We have been working through 14 crystals of two elements to find one with a minimum direct gap of 4.86 eV, within 0.10 eV, by calculating the minimum direct gap of each candidate in turn with HSEsol in VASP 6.6.1. The geometries entering these calculations come from an earlier relaxation with r2SCAN. We started from the known mean atomic mass of all candidates, given in the table below.

| candidate | mean atomic mass (u) |
|---|---|
| SiGe (Pmma) | 50 |
| GeO2 (P3_221) | 35 |
| Ga2O3 (R-3c) | 37 |
| SnO2 (I4_1/amd) | 50 |
| SiSn (zinc blende) | 73 |
| IrAs2 (P2_1/c) | 114 |
| TiO2 (Fd-3m) | 27 |
| InP (zinc blende) | 73 |
| LiO (P6_3/mmc) | 11 |
| Cs2S3 (Cmc2_1) | 72 |
| ZnO (wurtzite) | 41 |
| GeTe (R3m) | 100 |
| AlAs (zinc blende) | 51 |
| FeSe2 (Pnnm) | 71 |

Earlier results for crystals of two elements show that those with a higher mean atomic mass mostly have a smaller minimum direct gap, and this was used to guide the choice of candidates.

1. For FeSe2, the first candidate, the minimum direct gap turned out to be 2.17 eV.
2. This is too low, so we turned next to a crystal with a lower mean atomic mass, namely TiO2, whose mean atomic mass is 27 u. It gave 4.86 eV.

The target of 4.86 eV is therefore met by TiO2, with a value of 4.86 eV, and two runs were needed to find it.